This search looks for the biaxial strain in the (0001) plane at which the volume per atom of Al2PN (P3m1) comes to 14.896 Å³, to within 0.020 Å³. PBEsol calculations, run in GPAW. Only -1, -0.5, 0, +0.5 and +1 % are open for calculation.

The starting run, at 0 %, yields 15.007 Å³. As stretching a crystal usually gives it more volume, a value that is too high calls for a step toward −0.5 %. That run gives 14.899 Å³. This result is close enough to 14.896 Å³, and the search ends.